The search concerns 11 crystals of three elements. The aim is to find one with a mean nearest-neighbour distance of 3.0626 Å ± 0.0600 Å, calculating the candidates one at a time with PBE+D3(BJ) in Quantum ESPRESSO 7.5.

For all candidates, the mean atomic mass is known in advance. The values are as follows.

```
candidate  structure  mean atomic mass (u)
Bi2Te2S         R-3m                141.04
AlBP2          P-3m1                 24.93
CuSnO2          P4mm                 53.56
LiAsBr4         R-3m                 66.91
AlBN2           Amm2                 16.45
NaSbTe2         R-3m                 99.99
In2TeSe          R3m                109.05
Sb6Te5Se        P3m1                120.63
LaAsI6            R3                121.90
Al2PN          P-4m2                 24.74
AlB7N8            Cm                 13.42
```

Earlier results for crystals of three elements show that those with a higher mean atomic mass mostly have a larger mean nearest-neighbour distance. This guides the choice.

For the first candidate, AlB7N8, the calculated mean nearest-neighbour distance is 1.4615 Å. The value lies below the target. Next comes Bi2Te2S, which has a higher mean atomic mass, namely 141.04 u, and gives 3.0082 Å. This crystal fulfils the condition. The search ends after two runs.